**Ga5In2P7 (R3m): finding the biaxial strain in the (0001) plane that gives the wanted mean nearest-neighbour distance**

Here we look for a biaxial strain in the (0001) plane that brings the mean nearest-neighbour distance of Ga5In2P7 (R3m) to 2.4006 Å. The tolerance is 0.0008 Å. The runs use PBE in VASP 6.6.1. Only a fixed set of settings can be run: -1.5, -0.75, 0, +0.75 and +1.5 %.

The first try is at 0 %, and it gives 2.4044 Å. With the value too high, we look to what we know: stretching a crystal usually moves its atoms apart. This points to -0.75 %, which gives 2.4004 Å. Good, that is within the tolerance. No more runs are needed.